**Finding the thickness of a film with (100) faces at which TaNbN2 (Imm2) reaches the wanted work function**

At which thickness of a film with (100) faces does the work function of TaNbN2 (Imm2) come to 4.101 eV, within 0.010 eV? We answer this with PBEsol calculations in CP2K 2026.2. At present, runs can be done only at 4.4, 5.9, 7.3 and 8.8 Å.

At 5.9 Å, the first run gives 4.283 eV. This is too high, and one run does not show which way to go, so a second run follows at 8.8 Å. It gives 4.342 eV. Wrong direction. We switch to the other side, 4.4 Å, and get 4.102 eV. The result meets the target of 4.101 eV within tolerance, and the search is complete.